Finding a crystal with a chosen volume per atom among crystals that contain aluminium

We look for a crystal with a volume per atom of 10.6 Å³, give or take 0.4 Å³, among 10 crystals that contain aluminium. The calculations use MACE-MPA-0 in MACE 0.3.16 and are done for one candidate at a time. The table below lists the candidates with their mean atomic mass, which is already known.

```
candidate   structure  mean atomic mass (u)
NbAl5Rh4       P4/mmm                 63.95
TiAlCu6          Pmm2                 57.02
NbAlCoRh         P4mm                 70.43
LaTiAlGeO6      F-43m                 38.24
Ti2AlGaO6          R3                 28.84
SrZrAl2O6        Imm2                 32.88
Al2Ga3InN6       P3m1                 38.50
MgAl4CdO8       F-43m                 26.62
GaAl3As4         P3m1                 56.29
Sc2Al        P6_3/mmc                 38.96
```

We can be guided by a trend seen before in crystals that contain aluminium: those with a higher mean atomic mass mostly have a larger volume per atom.

We start with Al2Ga3InN6. The calculation gives 12.0 Å³.

The result is above the target. The next candidate should have a lower mean atomic mass, so we take SrZrAl2O6 (32.88 u) and obtain 10.7 Å³.

This crystal meets the requirement, and we stop here after two runs.